## Finding a target minimum direct gap for Li2O (antifluorite) by varying the biaxial strain in the (111) plane

We want to find the biaxial strain in the (111) plane at which Li2O (antifluorite) has a minimum direct gap of 5.15 eV, allowing 0.02 eV either way. Each run is a calculation with PBEsol in VASP. Runs are available at -1.2, 0, +1.2 and +2.4 % and at no other settings.

Our starting point is 0 %, which gives 5.33 eV.

Since the value is too high and one run gives no direction, we probe at −1.2 %. This gives 5.44 eV.

Drawing a straight line through the last two results, we expect the target near +2.0 %. We run at +2.4 %, the closest setting we can use, and get 4.99 eV.

The straight line through our last two points crosses the target near +1.1 %. Running at +1.2 %, the closest setting, gives 5.16 eV.

We are now close enough to the target of 5.15 eV, and the search is complete after four runs.